Searching crystals of space group P4mm that contain germanium for a target elastic constant C13

Among 14 crystals of space group P4mm that contain germanium, we look for an elastic constant C13 of 87.25 GPa, within 5.00 GPa. One candidate at a time, PET-OMat-S calculations in UPET give the elastic constant C13.

We start from the mean nearest-neighbour distance of each candidate, which earlier calculations provide. These values appear in the table below.

\begin{tabular}{lr}
\hline
candidate & mean nearest-neighbour distance (Å) \\
\hline
Ni2Pt2Si3Ge & 2.35 \\
WMoSi2Ge2 & 2.64 \\
Cu2GeAsP & 2.50 \\
W2Mo2Si7Ge & 2.61 \\
TaMoSi3Ge & 2.65 \\
Ni2Pd2SiGe & 2.37 \\
Ni2Ir2SiGe & 2.36 \\
FeCo3Ni3Ge & 2.48 \\
ScTaGe2Te2 & 2.84 \\
KSrAl7Ge & 2.81 \\
Hf2Ge2PI & 2.75 \\
TaIrRuGe & 2.64 \\
PtIrSiGe & 2.49 \\
CoPd3Si2Ge2 & 2.49 \\
\hline
\end{tabular}

We choose candidates using a trend from earlier results for crystals of space group P4mm that contain germanium: where the mean nearest-neighbour distance is larger, the elastic constant C13 is mostly lower.

1. We start with W2Mo2Si7Ge, which gives 98.46 GPa.
2. This is too high, so we move to a crystal with a larger mean nearest-neighbour distance: TaMoSi3Ge, with 2.65 Å. It gives 84.06 GPa.

That makes this crystal the one we want, and we stop here.